Candidates are taken from 15 crystals that contain tin and calculated one by one with SevenNet 0.13.0 at the SevenNet-l3i5 level, until one has a density within 0.3 g/cm³ of 7.0 g/cm³. Each candidate is listed with its known mean atomic mass.

| candidate | structure | mean atomic mass (u) |
|---|---|---|
| ZrTiSnPbO6 | Pmm2 | 56.10 |
| Hf3SnO8 | P2 | 65.18 |
| CuAu5Sn6 | P-3m1 | 146.72 |
| NbSnPb2O6 | P4/mmm | 72.20 |
| Si2GeSn3 | P3m1 | 80.82 |
| Pt3Sn | Cu3Au type | 175.99 |
| Cu2SnO4 | spinel | 44.26 |
| SnC | WC type | 65.36 |
| ZnCdSn2O6 | Cm | 51.12 |
| Si5SnPbC5 | P3m1 | 43.87 |
| NaSnS2 | P4/mmm | 51.45 |
| Si11Sn | P3m1 | 35.64 |
| Li2AuSn | F-43m | 82.39 |
| Cu2SnS3 | Cm | 57.00 |
| CsRbSnCl6 | F-43m | 61.09 |

In earlier results for crystals that contain tin, mean atomic mass and density mostly rise together: a higher mean atomic mass means a higher density. This informs which candidate is tried. NaSnS2 is calculated first. Result: 3.9 g/cm³. Below target. A candidate with a higher mean atomic mass is taken: Li2AuSn, mean atomic mass = 82.39 u, giving 7.8 g/cm³. Linear estimate from the last two results: mean atomic mass ≈ 76.04 u. Nearest remaining candidate: NbSnPb2O6 (72.20 u), result 8.5 g/cm³. With NbSnPb2O6, the search moved away from the target, showing that mean atomic mass is not all that counts. Since the value is above the target, ZrTiSnPbO6 is chosen for its lower mean atomic mass (56.10 u). Result: 6.4 g/cm³. Fitting a straight line to the last two points gives a mean atomic mass of about 60.70 u. CsRbSnCl6, at 61.09 u, is the nearest match left. It yields 3.1 g/cm³. For CsRbSnCl6, the deviation from the target increased despite the trend in mean atomic mass. The rule of thumb does not hold in every case. Since the value is below the target, SnC is chosen for its higher mean atomic mass (65.36 u). Result: 7.2 g/cm³. With 7.2 g/cm³, SnC meets the target of 7.0 g/cm³ after six runs.